Which of the 12 crystals that contain magnesium has a minimum direct gap of 2.94 eV? A result within 0.10 eV is accepted, and the minimum direct gap is obtained for each candidate separately from WC calculations in SIESTA. The following values of the volume per atom are available from earlier calculations.

```
candidate  structure  volume per atom (Å³)
MgZnO2           R3m                  12.0
Mg3TeSe2        P3m1                  28.8
Mg3CdO4           Cm                  13.1
MgCd2SeS2      I-4m2                  25.3
Mg3CdF8         C2/m                  12.2
MgZnO2          R-3m                   9.6
MgCd3S4         Amm2                  24.5
Mg3ZnO4         Cmmm                   9.6
SrMgF4        P4/mmm                  13.1
Mg2ZnCdO4        R3m                  10.4
CaMgAsI         Pmm2                  35.7
MgSiO3          Cmcm                   8.3
```

Among crystals that contain magnesium, a larger volume per atom has mostly been found to go with a smaller minimum direct gap. The choice of candidates is guided accordingly. The first candidate is MgCd3S4, and its minimum direct gap is found to be 1.55 eV. As the result is too low, Mg3CdO4 is taken next, its volume per atom of 13.1 Å³ being smaller. The calculation gives 1.76 eV. Since the result falls short of the target, the next candidate should have a smaller volume per atom. MgSiO3 is chosen (8.3 Å³), and 4.79 eV is obtained. Drawing a straight line through the two most recent results places the target near a volume per atom of 11.2 Å³. The candidate closest to this is Mg2ZnCdO4 (10.4 Å³), which yields 1.51 eV. A value below the target calls for a crystal with a smaller volume per atom. The choice falls on MgZnO2 (R-3m) (9.6 Å³), which yields 2.97 eV. This crystal meets the target within the tolerance, and no further candidates are examined after five runs.